We want to find the biaxial strain in the (001) plane at which the in-plane stress of MgH2 (Pbcn) reaches 0.775 GPa, within 0.200 GPa. To answer this, we run SevenNet-l3i5 calculations in SevenNet. The settings open to us are limited to -2, -1, +1 and +2 %, so only these can be considered.

We start with -2 % and obtain -1.834 GPa.

We know that more stretching needs more tensile stress. With the current value too low, this points to +1 % as the next setting, and the run there gives 0.835 GPa. The result is within the tolerance of the target value, so no further runs are needed. In total the search took two runs.